**Which biaxial strain in the (0001) plane brings SiO2 (P3_121) to the set volume per atom**

Target: a volume per atom of 12.725 Å³ for SiO2 (P3_121), within 0.060 Å³, to be reached by adjusting the biaxial strain in the (0001) plane. Runs use non-SCC DFTB in DFTB+. We can run at -2.4, -1.2, 0, +1.2 and +2.4 %, nothing in between.

The first run, at −1.2 %, gives 12.009 Å³. Next run: +1.2 %, chosen because the value is too low and stretching a crystal usually gives it more volume. It gives 12.593 Å³. The step helped but fell short. Continuing to +2.4 % gives 12.894 Å³. No available setting gives 12.725 Å³ within the tolerance. Between the neighbours +1.2 % and +2.4 % it would be reached at about +1.7 %, judging by a straight line through their results. Closest run: +1.2 %, 12.593 Å³.